We look for the pressure at which GaIn4Sb5 (R3m) has a volume per atom of 35.33 Å³. A deviation of up to 0.20 Å³ is accepted. Each run is a PET-OMat-S calculation with UPET. The list of possible settings is fixed: 0, 1.5, 3 and 6 GPa. Runs at other settings are not possible.

The search begins at 6 GPa, with a result of 31.25 Å³. The search stands at a value that is too low. It is known that pressure lowers the volume per atom. Following that, the next setting is 1.5 GPa. It gives 33.98 Å³. A linear estimate from the last two points puts the target near -0.7 GPa. We run 0 GPa, the closest setting. It gives 35.29 Å³. This matches 35.33 Å³ within the tolerance. No further runs are needed.